Locating a required net spin moment per atom among crystals of space group P4/mmm that contain oxygen

The question is which of 12 crystals of space group P4/mmm that contain oxygen has a net spin moment per atom of 0.47 μB, within 0.01 μB. The net spin moment per atom is calculated for one candidate at a time with revTPSS in VASP. Structural relaxation had been performed separately, with PBEsol, before the values reported here were computed. The table below lists the density of states near the Fermi level of each candidate, as obtained in earlier calculations.

```
candidate  DOS within 0.2 eV of the Fermi level (states/eV per atom)
BaHfFe2O6                                                      0.465
ZnCoPb2O4                                                      0.417
Mg2CdFeO4                                                      0.265
La2NiSnO6                                                      0.097
VPb2BiO6                                                       0.071
Y2NiSnO6                                                       0.122
CdCoO3                                                         0.484
Ba2TaFeO6                                                      0.223
SrFeCO2                                                        0.322
NbFePb2O6                                                      0.298
Ba2NbFeO6                                                      0.232
BaZrFe2O6                                                      0.493
```

For crystals of space group P4/mmm that contain oxygen, the net spin moment per atom is mostly larger where the density of states near the Fermi level is higher, according to earlier results. This relation informs the selection. For BaHfFe2O6, the first candidate, the result is 0.24 μB. Since the value falls short of the target, the next candidate should have a higher density of states near the Fermi level. The calculation for BaZrFe2O6, whose density of states near the Fermi level is 0.493 states/eV per atom, gives 0.51 μB. A linear estimate through the last two points indicates a density of states near the Fermi level of about 0.489 states/eV per atom for the target. The remaining candidate nearest to this is CdCoO3, at 0.484 states/eV per atom, which gives 0.47 μB. The crystal thus meets the target of 0.47 μB, and the search concludes.